### Matching a target effective hole mass in SrBi2O4 (single layer) through the biaxial strain in its plane

Using PBE in VASP 6.6.1, I searched for the biaxial strain in its plane at which SrBi2O4 (single layer) has an effective hole mass of 2.743 mₑ, within 0.030 mₑ. Settings other than -0.75, 0, +0.75 and +1.5 % could not be run, so only those values are covered.

The first run, at +1.5 %, gives 2.977 mₑ. With the first run at the end of the range already too high, the search could only move one way. Running 0 % gave 2.574 mₑ. Drawing a straight line through the last two points puts the target near +0.63 %. At +0.75 %, the closest setting available, the result is 2.761 mₑ. That is within tolerance of the target, so the search stops here.